At what biaxial strain in the (0001) plane does Sc2GaInSe6 (R3) have a volume per atom of 25.26 Å³, within 0.03 Å³? Calculations with SevenNet-0 in SevenNet answer this. The data cover the settings 0, +1, +2 and +3 % and no others.

The first run, at 0 %, gives 24.65 Å³.
Given that stretching a crystal usually gives it more volume, and that the present result is too low, the search continues with +2 %. The value there is 25.07 Å³.
On a straight line through the previous two results the target falls at about +2.9 %. Running at +3 %, the nearest setting, gives 25.28 Å³.
Here the result is close enough to 25.26 Å³ to fall within the tolerance, which ends the search.

For reference, the runs appear here in the order in which they were made.

| strain (%) | volume per atom (Å³) |
|---|---|
| 0 | 24.65 |
| 2 | 25.07 |
| 3 | 25.28 |